For Si3Ge3N8 (Pm), the strain along [001] under uniaxial stress is sought at which the volume per atom comes to 11.44 Å³ (within 0.01 Å³). Calculations with PBEsol in VASP 6.6.1 were used for this. Runs can only be performed at the following settings: -1, -0.5, 0, +0.5 and +1 %.

Starting at 0 %, the result is 11.39 Å³. The value so far is too low. Since stretching a crystal usually gives it more volume, the next run uses +1 %, which gives 11.44 Å³. That lies within the tolerance, and no further runs were needed.